**Solution: a crystal among crystals that contain vanadium with a set shear modulus**

The task is to find, among 10 crystals that contain vanadium, one whose shear modulus is 24.8 GPa to within 1.0 GPa. Each candidate is calculated separately with SevenNet-0 in SevenNet 0.13.0. Earlier calculations give the volume per atom of each candidate, as listed in the table below.

```json
[
  {"candidate": "TiV2CN2 (P-6m2)", "volume per atom (Å³)": 9.466},
  {"candidate": "NbVSi4 (C2/m)", "volume per atom (Å³)": 13.913},
  {"candidate": "TaV2Co6Ni3 (R-3m)", "volume per atom (Å³)": 11.421},
  {"candidate": "TaVIr2O8 (Cmm2)", "volume per atom (Å³)": 11.240},
  {"candidate": "VMnAlCo (F-43m)", "volume per atom (Å³)": 12.162},
  {"candidate": "LuVGe4 (F222)", "volume per atom (Å³)": 17.311},
  {"candidate": "TaVCN (P3m1)", "volume per atom (Å³)": 10.351},
  {"candidate": "V2Mo (P6_3/mmc)", "volume per atom (Å³)": 14.191},
  {"candidate": "VFeSb (half-Heusler)", "volume per atom (Å³)": 16.448},
  {"candidate": "Sm2NbVO8 (I-4)", "volume per atom (Å³)": 13.191}
]
```

Among crystals that contain vanadium, a larger volume per atom mostly goes with a lower shear modulus, according to earlier results. We use this to choose the next candidate. We begin with NbVSi4. Its shear modulus comes out as 61.2 GPa. To bring the value down, we pick a crystal whose volume per atom is larger: LuVGe4, at 17.311 Å³. The result is 25.4 GPa. This crystal meets the target of 24.8 GPa within the tolerance, so it is the one we wanted.